We search 10 crystals of three elements for a formation energy of −1.775 eV/atom, within 0.070 eV/atom. Each candidate is calculated in turn with PBE in GPAW.

The table below gives the known mean atomic mass of each candidate.

| candidate | structure | mean atomic mass (u) |
|---|---|---|
| Cs3Na2Cl5 | P4/mmm | 62.2 |
| MgIrAs2 | R3m | 91.6 |
| Hf3Ti2Ta3 | Pmma | 146.8 |
| Tl3IrF6 | Fm-3m | 91.9 |
| MgNiO2 | R-3m | 28.7 |
| ZnNiBi2 | P-3m1 | 135.5 |
| TaNbC2 | Cm | 74.5 |
| MgHgTe2 | P6_3mc | 120.0 |
| MnCo2Ge | Heusler | 61.4 |
| CaZrTe3 | P6_3/mmc | 102.8 |

In earlier results for crystals of three elements, the mean atomic mass and the formation energy mostly rise together. A higher mean atomic mass thus points to a higher formation energy. This guides the choice.

First comes ZnNiBi2. Its result is −0.017 eV/atom. This is too high. So a crystal with a lower mean atomic mass is next: Cs3Na2Cl5, with a mean atomic mass of 62.2 u. It gives −1.796 eV/atom. This meets the target of −1.775 eV/atom, so the search ends here.